## Selection of a crystal with a target density from crystals of space group P6_3/mmc

A density of 4.962 g/cm³, within 0.200 g/cm³, is the target of this search among 11 crystals of space group P6_3/mmc. For each candidate, the density is obtained from a separate PBEsol calculation in VASP 6.6.1.

The candidates are listed below together with their mean atomic mass, which is known beforehand.

| candidate | mean atomic mass (u) |
|---|---|
| Li3P | 13 |
| BaPbO3 | 79 |
| LiTaTe2 | 111 |
| Ti4Al3C6 | 26 |
| HfBeSi | 72 |
| AgSi3 | 48 |
| Ti2VC2 | 34 |
| Zr3Al3C5 | 38 |
| BaHgP | 123 |
| Al3Sn | 50 |
| SiSb | 75 |

In earlier results for crystals of space group P6_3/mmc, the density is mostly higher when the mean atomic mass is higher. The selection of candidates is based on this.

The first candidate is Ti4Al3C6, for which a density of 4.221 g/cm³ is obtained. This result is below the target, so a crystal with a higher mean atomic mass is taken next: Zr3Al3C5, whose mean atomic mass is 38 u. It gives 5.205 g/cm³. From the last two results, a linear estimate points to a mean atomic mass of roughly 35 u. Among those left, Ti2VC2 is closest with 34 u. It returns 4.960 g/cm³. With this result inside the tolerance, the crystal is identified as the one sought, after three runs.